The aim is to find the pressure at which the lattice parameter c of CO2 (rutile) reaches 4.47 Å, within 0.01 Å. This is determined by calculations with PBEsol+D3(BJ)-ATM in the unnamed plane-wave code. The setting can take only the values 0, 1, 2 and 4 GPa, and no others are available for calculation.

A first calculation at 0 GPa gives a value of 4.59 Å. At this stage the result was too high. It is known that pressure usually shortens the lattice parameters. Accordingly, the search moved to 1 GPa, where the calculated value was 4.52 Å. A linear estimate from the last two runs places the target near 1.7 GPa. The closest available setting is 2 GPa, which gives 4.47 Å. This result lies within the tolerance, and the search ended.

The table below lists each run in the sequence in which it was performed.

```
pressure (GPa)  c (Å)
0                4.59
1                4.52
2                4.47
```